Which of the 10 crystals of space group Cmmm reaches a maximum zone-centre phonon frequency without LO shift of 749.13 cm⁻¹, within 20.00 cm⁻¹? To answer this, MACE-MPA-0 calculations in MACE 0.3.16 are run for one candidate at a time. Each candidate's mean nearest-neighbour distance, known from earlier calculations, appears in the following table.

```json
[
  {"candidate": "LaGaInNi", "mean nearest-neighbour distance (Å)": 2.684},
  {"candidate": "BaEuAl8", "mean nearest-neighbour distance (Å)": 2.805},
  {"candidate": "Ru3O8", "mean nearest-neighbour distance (Å)": 1.903},
  {"candidate": "Fe4Co3Ni", "mean nearest-neighbour distance (Å)": 2.470},
  {"candidate": "Ba3ZrSn2O9", "mean nearest-neighbour distance (Å)": 2.261},
  {"candidate": "Fe5Ni", "mean nearest-neighbour distance (Å)": 2.475},
  {"candidate": "Sr3Ru2SnO9", "mean nearest-neighbour distance (Å)": 2.168},
  {"candidate": "GeTeSe4", "mean nearest-neighbour distance (Å)": 2.660},
  {"candidate": "CaPt3O6", "mean nearest-neighbour distance (Å)": 2.055},
  {"candidate": "TiTa2NbO8", "mean nearest-neighbour distance (Å)": 2.010}
]
```

Guiding the choice is a trend seen in earlier results for crystals of space group Cmmm, where a larger mean nearest-neighbour distance mostly goes with a lower maximum zone-centre phonon frequency without LO shift.

The search opens with LaGaInNi, which gives 205.34 cm⁻¹.

Too low. Next comes TiTa2NbO8, whose mean nearest-neighbour distance is smaller, at 2.010 Å, and its result is 624.08 cm⁻¹.

Since the result is below the target, the next candidate has a smaller mean nearest-neighbour distance. The choice is Ru3O8 (1.903 Å), which gives 740.31 cm⁻¹.

Here the search stops, since this crystal meets the target within the tolerance.